Goal: find a crystal among 12 films that contain aluminium with an electron affinity of 5.25 eV ± 0.10 eV. Each candidate gets its own PBEsol run in GPAW.

The table lists the band gap of each candidate, known from previous calculations.

| candidate | crystal structure | film | band gap (eV) |
|---|---|---|---|
| AlN(110) | zinc blende | 13.9 Å | 2.60 |
| YAlN2(11-20) | P3m1 | 3.5 Å | 1.81 |
| Al2Ge2O7(001) | C2/c | 13.7 Å | 3.24 |
| AlIn2Sb2As(010) | Imm2 | 13.3 Å | 0.49 |
| NaAlSi(100) | P4/nmm | 4.1 Å | 0.41 |
| Al4SbAs2P(010) | Cm | 6.1 Å | 0.15 |
| Al2SbAs(11-20) | R3m | 10.5 Å | 0.43 |
| Al4AsP3(010) | Cm | 5.9 Å | 0.29 |
| Sc3AlN4(100) | I4/mmm | 6.6 Å | 0.53 |
| SrAl2Si2(11-20) | P-3m1 | 8.4 Å | 0.39 |
| AlIn2Cu3O6(100) | C2/m | 7.0 Å | 0.17 |
| Al3SbAs2(11-20) | P3m1 | 8.3 Å | 0.82 |

For films that contain aluminium, previous results show the electron affinity is mostly smaller where the band gap is larger. We use this to pick the next candidate.

1. First candidate: Al2Ge2O7(001). Its electron affinity comes out at 4.68 eV.
2. The result is below the target, so the next candidate should have a smaller band gap. AlN(110) has 2.60 eV and comes out at 3.10 eV.
3. Against the rule of thumb, AlN(110) moved away from the target. Band gap is a guide, not the whole story. Since the value falls short of the target, the search moves to a smaller band gap. Sc3AlN4(100), at 0.53 eV, gives 3.14 eV.
4. That's too low, so next is a crystal with a smaller band gap: Al4SbAs2P(010), at 0.15 eV. It gives 5.15 eV.

That is the one. Finished after four runs.